We search for the pressure that brings the lattice parameter c of NbO2 (I4_1/a) to 5.9416 Å, with a tolerance of 0.0020 Å. Each run uses PET-MAD-S 1.6 in UPET. Only the settings 0, 1.5, 3 and 6 GPa are available for runs.

At 0 GPa, the first calculation yields 5.9850 Å. So far the result is too high. We know that pressure usually shortens the lattice parameters. This points to 1.5 GPa as the next setting, which gives 5.9731 Å. From the last two runs, a linear estimate gives roughly 5.5 GPa. The nearest setting is 6 GPa, with a result of 5.9406 Å. This meets the target of 5.9416 Å within the tolerance, and the search stops.